Selecting from crystals of space group I4/mcm that contain fluorine by density

Search over 10 crystals of space group I4/mcm that contain fluorine for a density of 3.5 g/cm³, within 0.1 g/cm³. One PBEsol calculation per candidate, run in Quantum ESPRESSO 7.5.

Already available for all candidates is the mean atomic mass:

| candidate | mean atomic mass (u) |
|---|---|
| KBrF4 | 32 |
| NaAuF4 | 49 |
| KIF4 | 40 |
| CsHF2 | 43 |
| NaHF2 | 15 |
| CsAgF3 | 60 |
| KCrF3 | 30 |
| AgAuF4 | 63 |
| KClF4 | 25 |
| LiHF2 | 11 |

In earlier results for crystals of space group I4/mcm that contain fluorine, mean atomic mass and density mostly rise together: a higher mean atomic mass goes with a higher density. The next candidate is chosen on that basis. Run 1, AgAuF4: 7.3 g/cm³. To bring the value down, KCrF3 is chosen for its lower mean atomic mass (30 u). Result: 3.5 g/cm³. This crystal matches the target within the tolerance, which ends the search after two runs.